## A search among crystals of space group R-3m for a given density of states near the Fermi level

The aim of this search is to find which of 14 crystals of space group R-3m has a density of states near the Fermi level of 0.133 states/eV per atom, within 0.030 states/eV per atom. The density of states near the Fermi level is calculated for one candidate at a time with PBEsol in Elk 10.4.9. The structures used here were relaxed beforehand with r2SCAN. The table below gives the known mean atomic mass for every candidate.

\begin{tabular}{lr}
\hline
candidate & mean atomic mass (u) \\
\hline
MoB3 & 32.1 \\
TaMoSi2 & 83.3 \\
Sr2N & 63.1 \\
ReB3 & 54.7 \\
SiSn & 73.4 \\
TiNbC2 & 41.2 \\
TaWSi2 & 105.2 \\
Ta2WB6 & 67.8 \\
AlNi & 42.8 \\
Nb2WMo2 & 112.3 \\
ScNbC2 & 40.5 \\
Hf2C & 123.0 \\
IrRu & 146.6 \\
LiIn & 60.9 \\
\hline
\end{tabular}

Within crystals of space group R-3m, earlier results suggest that the density of states near the Fermi level is mostly higher where the mean atomic mass is higher. The candidates are chosen with this in mind.

The search started from TiNbC2, for which the calculated density of states near the Fermi level is 0.319 states/eV per atom. Because the result is too high, a candidate with a lower mean atomic mass followed, namely MoB3 with 32.1 u. The calculated value is 0.119 states/eV per atom. The result matches the target of 0.133 states/eV per atom, so this is the crystal that was looked for.